For AlGa4As4P (Cm), the density is to be brought to 4.606 g/cm³, within 0.006 g/cm³, by choosing the biaxial strain in the (001) plane. Calculations with PET-OMat-S+D3(BJ) in UPET at different settings settle the question. Here the available settings are 0, +0.75, +1.5 and +2.25 %, and results exist for no others.

A first calculation at 0 % yields 4.735 g/cm³.

The result up to now is too high. It is known that stretching a crystal usually lowers its density, so the setting should be changed in that sense, and we therefore try +1.5 %, obtaining 4.648 g/cm³.

Taking the last two runs as points on a straight line puts the target at roughly +2.22 %. Running at +2.25 %, as near to that as the settings allow, gives 4.606 g/cm³.

This meets the target of 4.606 g/cm³ within the tolerance, which ends the search.